## Locating the pressure at which MgF2 (rutile) attains a prescribed lattice parameter a

We ask what pressure brings the lattice parameter a of MgF2 (rutile) to 4.513 Å, allowing a deviation of 0.006 Å. The answer is sought through calculations with PET-OMAD-S in UPET. Runs are possible at no settings other than 0, 3, 6 and 9 GPa, so the question can be answered only to within the spacing of this set.

The first run, at 6 GPa, gives 4.549 Å.

It is known that pressure usually shortens the lattice parameters. With the current value too high, this fixes the side on which the search must continue, and the run with 9 GPa returned 4.512 Å.

The result falls within the tolerance of the target, and the search is complete after two runs.

Interpolating between the runs, one would reach exactly 4.513 Å at about 8.92 GPa.